Adjusting the pressure to reach a target Poisson's ratio in SiGe (zinc blende)

For SiGe (zinc blende), we want to find the pressure at which the Poisson's ratio comes to 0.2522, within 0.0020. We answer this with calculations using PBEsol in VASP. To answer this, we work with a short list of settings: 0, 1.5, 3, 4.5 and 6 GPa. No other settings can be used for the runs.

We begin at 0 GPa. This first run gives 0.2140.

A value that is too low at an extreme setting narrows the search a good deal: only the settings on one side are left. Following this, we move on to 3 GPa. The calculation gives 0.2410.

A linear estimate from the last two runs puts the target at about 4.2 GPa. The nearest setting we can use is 4.5 GPa, which gives 0.2528.

This is close enough to the target of 0.2522, so the search ends after three runs.

The table below lists every run described above, in the order in which it was made.

```
pressure (GPa),Poisson's ratio
0,0.2140
3,0.2410
4.5,0.2528
```